**Adjusting the mean nearest-neighbour distance of Si4GeSn3 (P2) by biaxial strain in the (001) plane**

At which biaxial strain in the (001) plane does Si4GeSn3 (P2) have a mean nearest-neighbour distance of 2.477 Å, within 0.001 Å? Calculations with PBE in the unnamed plane-wave code provide the answer. Runs exist for -3, -2, -1 and 0 % and for no other settings, so the question has to be answered on this grid.

A first calculation at −2 % yields 2.488 Å.

As stretching a crystal usually moves its atoms apart, and the present value is too high, the search moves towards −3 %. With this setting we obtain 2.478 Å.

This is within the tolerance of the target, so the search ends here.